Here we search 12 crystals of space group Cm for one whose bulk modulus comes to 168.8 GPa within 5.0 GPa. Calculations with MACE-MPA-0+D3(BJ) in MACE 0.3.16 are run for one candidate at a time.

The following table gives, for each candidate, the volume per atom found in earlier calculations.

```
candidate       volume per atom (Å³)
Hf2SeS3                        22.15
Hf3Se2S4                       22.34
LuAl2GaO6                      11.20
InBi4SbTe9                     32.90
Ga3SbAsP                       23.77
AlIn5P2N4                      17.21
Ba2Zr3HfSn2O12                 14.97
AlGa3O6                        10.34
AlIn7N8                        14.99
Ga5InTe5Se                     29.38
AlB3PN3                        11.06
Pt2SnSe3S3                     21.41
```

Among crystals of space group Cm, earlier results show that the bulk modulus is mostly lower when the volume per atom is larger. This guided which candidate we tried.

We start with AlB3PN3. Its bulk modulus is 92.8 GPa. This is too low, so we next take a crystal with a smaller volume per atom: AlGa3O6, whose volume per atom is 10.34 Å³. It gives 167.6 GPa. That matches the target of 168.8 GPa, and so this crystal is the one sought. The search took two runs in total.